Exercise: search 14 crystals of three elements for an effective hole mass of 0.97 mₑ. The tolerance is 0.08 mₑ. We calculate one candidate at a time with PBEsol in GPAW 26.7.0. All crystal structures had been optimized with PBE before the calculations.

Before starting, we collect the band gap of each candidate. These results come from earlier calculations and appear in the table below.

| candidate | structure | band gap (eV) |
|---|---|---|
| AlGa5As6 | C222 | 0.401 |
| AlGa2As3 | R3 | 0.480 |
| TiSiO4 | Cmmm | 0.906 |
| PbTiO3 | cubic perovskite | 1.598 |
| InHO2 | Pmn2_1 | 1.682 |
| TiSiO4 | P-3m1 | 3.249 |
| YGa2N3 | P3m1 | 1.419 |
| YAlN2 | P3m1 | 1.659 |
| MnCdS2 | Pmn2_1 | 0.309 |
| MgCd3Te4 | Amm2 | 0.825 |
| Mg5ZnSe6 | Cmmm | 0.580 |
| ZnGa2O4 | spinel | 2.230 |
| GeSnN2 | Ima2 | 0.738 |
| Ba2CaCl6 | I4/mmm | 4.456 |

Among crystals of three elements, a larger band gap mostly goes with a larger effective hole mass. This is known from earlier results. It helps us choose the next candidate.

Step 1: calculate Ba2CaCl6. The result is 2.01 mₑ.

The result exceeds the target. The next candidate should have a smaller band gap. We take TiSiO4 (P-3m1), whose band gap is 3.249 eV, and obtain 1.14 mₑ.

That value is too high. A smaller band gap should help, so we try ZnGa2O4 (2.230 eV). The result is 1.44 mₑ.

The rule of thumb fails for ZnGa2O4. Its result lies further from the target. The band gap is only a rough guide, and we continue. We are above the target. We therefore move to a smaller band gap. The candidate PbTiO3 has 1.598 eV and gives 0.43 mₑ.

We draw a straight line through the last two results. It reaches the target near a band gap of 1.936 eV. The closest candidate left is InHO2 (1.682 eV), which gives 0.98 mₑ.

That is close enough to 0.97 mₑ. This crystal is our answer.